At which biaxial strain in the (100) plane does the density of Zr3Ru2WSi3 (Amm2) reach 8.43 g/cm³, within 0.01 g/cm³? Calculations with MACE-MPA-0 in MACE answer this. We can run at 0, +0.5, +1 and +1.5 %. No other settings are possible.

A run at +1.5 % comes first. It gives 8.34 g/cm³. So far the result is too low. Since stretching a crystal usually lowers its density, the next run uses +1 %. The result is 8.37 g/cm³.

Drawing a straight line through the last two results gives about 0.00 %. The nearest setting we can use is 0 %. There the value is 8.43 g/cm³. The tolerance is met, so the search ends. It took three runs in total.